This record asks which of 11 crystals of space group P-31m has a Debye temperature of 431 K, to within 10 K. The Debye temperature is calculated for one candidate at a time with MACE-MPA-0 in MACE 0.3.16.

Previous calculations supply the mean nearest-neighbour distance of each candidate, shown in the table that follows.

| candidate | mean nearest-neighbour distance (Å) |
|---|---|
| Ni2Rh7 | 2.646 |
| Al5InAg6O12 | 2.008 |
| Cr2N | 1.921 |
| PbSb2O6 | 2.088 |
| NiAuSn2 | 2.690 |
| W2N | 2.122 |
| Co7Ni2 | 2.474 |
| Ti6NO2 | 2.078 |
| Mo2N | 2.105 |
| Zr10SiSb6As | 2.841 |
| SnSb2O6 | 2.084 |

For crystals of space group P-31m, earlier results link a larger mean nearest-neighbour distance to a lower Debye temperature in most cases, so candidates were chosen with this in mind. The search begins with NiAuSn2, whose Debye temperature comes out at 209 K. The value is below the target, so W2N is chosen for its smaller mean nearest-neighbour distance of 2.122 Å. Its result is 329 K. Too low. Moving to a smaller mean nearest-neighbour distance, the search takes Cr2N, at 1.921 Å, which returns 630 K. On a linear estimate the target corresponds to a mean nearest-neighbour distance of about 2.054 Å. Among those left, Ti6NO2 lies closest with 2.078 Å. Its result is 639 K. Ti6NO2 did not follow the expected tendency and moved away from the target, so mean nearest-neighbour distance is only a partial guide. Further candidates follow. As the result exceeds the target, the next candidate has a larger mean nearest-neighbour distance. Mo2N (2.105 Å) yields 435 K. That matches 431 K closely enough, so the search stops after five runs.